This search seeks the pressure for which AuSb2 (Pa-3) has a mean nearest-neighbour distance of 2.771 Å, with a tolerance of 0.003 Å. Each run is an LDA calculation performed in SIESTA. Within this study, a crystal can be evaluated at 0, 2, 4 and 8 GPa only.

The search begins at 4 GPa, where the result is 2.731 Å. The result up to this point is too low. Given that pressure usually brings the atoms closer together, the setting 2 GPa is examined next. It gives 2.749 Å. Drawing a straight line through the two most recent points, one expects the target at roughly −0.4 GPa. The run at 0 GPa, the nearest available setting, gives 2.769 Å. This agrees with the target of 2.771 Å within the tolerance, and the search ends after three runs.